## Search among crystals of space group P422 for a specified Young's modulus

For a set of 13 crystals of space group P422, a candidate with a Young's modulus of 199.21 GPa, within 6.00 GPa, was sought. The calculations were performed with UPET and PET-OMat-S, one candidate at a time.

For each candidate, the formation energy obtained in earlier calculations is summarized in the table below.

| candidate | formation energy (eV/atom) |
|---|---|
| Nb8Ni2SiSb | −0.171 |
| TiWTe8 | −0.207 |
| TaNbS8 | −0.550 |
| TaWS8 | −0.353 |
| NbSbTe8 | −0.103 |
| ZrWSe8 | −0.491 |
| TaNbSe8 | −0.527 |
| Hf8AlGe3 | −0.564 |
| HfWTe8 | −0.243 |
| In8Co2AgAu | 0.009 |
| Mn2In8CuAu | −0.001 |
| ZrWTe8 | −0.278 |
| NiPtRh2Pb8 | −0.041 |

Earlier results for crystals of space group P422 show that those with a higher formation energy mostly have a lower Young's modulus. This trend was used to guide the choice of candidates.

Initially, In8Co2AgAu was calculated, and its Young's modulus was found to be 42.93 GPa. The result lay below the target. Accordingly, a candidate with a lower formation energy was selected, namely Hf8AlGe3 (−0.564 eV/atom), which gave 202.22 GPa. This crystal matches the target of 199.21 GPa within the tolerance and was accordingly taken as the result of the search.